**Identifying a crystal with a target change in volume per atom among point defects in crystals that contain scandium**

We sought, among 8 point defects in crystals that contain scandium, a crystal with a change in volume per atom of −8.898 % to within 0.500 %. Candidates were calculated one after another with rev-vdW-DF2 using Quantum ESPRESSO 7.5.

The following table gives the distance to the site's neighbours of the candidates, taken from earlier calculations.

```
candidate    crystal structure                      defect  mean distance to neighbours (Å)
Sc2GeSb2Se7              P-3m1                     14.3% I                             3.42
Sc2Ge2S5                 P-3m1  Br-doped, cell of 36 atoms                             2.93
ScGe2SbSe5                P3m1                       5% Cl                             2.67
ScGe2BiTe5                 R3m                    12.5% Al                             2.74
Sc2GeTe4                   R3m                       25% P                             2.48
ScInGe2Te5                P3m1                      20% Sb                             2.71
Sc2Ge2Te5                P-3m1                      20% Sb                             2.91
Sc4GeTe7                 P-3m1  Sb-doped, cell of 36 atoms                             2.97
```

Earlier results for point defects in crystals that contain scandium show that those with a larger distance to the site's neighbours mostly have a larger change in volume per atom. This trend was used to guide the choice among the candidates. For Sc2GeSb2Se7 with 14.3% I, the first candidate, the calculation yields 3.874 %. With the value above the target, the search moved to ScGe2SbSe5 with 5% Cl, a crystal with a smaller distance to the site's neighbours (2.67 Å), which gives 0.575 %. To lower the result, we selected a crystal with a smaller distance to the site's neighbours: Sc2GeTe4 with 25% P, at 2.48 Å. Its calculation yields −9.661 %. The search concluded without a match. On the basis of the results obtained and the rule that guided the selection, the desired crystal should have a distance to the site's neighbours between 2.48 Å and 2.67 Å, but none of the untried candidates falls within this interval. The closest result was that of Sc2GeTe4 with 25% P, at −9.661 %.